# Adjusting pressure to reach a given volume per atom in YSb (zinc blende)

This search finds the pressure for which YSb (zinc blende) reaches a volume per atom of 37.7 Å³, with a tolerance of 0.7 Å³. Runs use r2SCAN in the unnamed plane-wave code. Permitted settings for the runs are -2, -1, 0, 0.9, 2.1, 4.5, 9, 15, 22.5 and 30 GPa. Intermediate values are not available.

Starting at 9 GPa gives 35.4 Å³.
The value is too low. Since pressure lowers the volume per atom, the next run uses 0 GPa, which gives 41.7 Å³.
A linear estimate from the last two runs puts the target at about 5.71 GPa. The run at 4.5 GPa, the closest setting, gives 38.0 Å³.
With this result inside the tolerance, the search ends. It took three runs.